The question is which of 14 crystals that contain titanium has a shear modulus of 47.3 GPa, within 4.0 GPa. The shear modulus is calculated with PET-OMAD-S in UPET, one candidate at a time.

Here are the formation energies of the candidates, taken from calculations done before:

\begin{tabular}{lrr}
\hline
candidate & structure & formation energy (eV/atom) \\
\hline
TiTa2VSi4 & Pmm2 & -0.418 \\
Ti2TaMoSi4 & Pmm2 & -0.464 \\
Ti2Al3C4 & P6\_3/mmc & -0.435 \\
Ti3AlGe & Pm-3m & 0.227 \\
Ti3GaC2 & P6\_3/mmc & -0.891 \\
TiNbGe4 & F222 & -0.489 \\
ScHfTi2Si4 & Pm & -0.866 \\
HfTi3N4 & Pm-3m & -1.931 \\
TiTaCu2 & Pmmm & 0.009 \\
TiAl3N4 & Pm-3m & -1.400 \\
TiCu6Mo & Pmm2 & 0.089 \\
TiVMo & Imma & 0.260 \\
HfTi2N3 & I4/mmm & -1.936 \\
TiTa2Nb2N5 & I4/mmm & -1.327 \\
\hline
\end{tabular}

Among crystals that contain titanium, a higher formation energy has mostly gone together with a lower shear modulus in earlier results, and we can use that to pick candidates.

Starting with TiNbGe4, the result is 94.5 GPa.

That is too high, so the next candidate should have a higher formation energy: TiCu6Mo, with 0.089 eV/atom. It gives 66.2 GPa.

The result is above the target, so I moved to a crystal with a higher formation energy, namely TiVMo (0.260 eV/atom). That gives 47.5 GPa.

So this crystal is the one, found after three runs.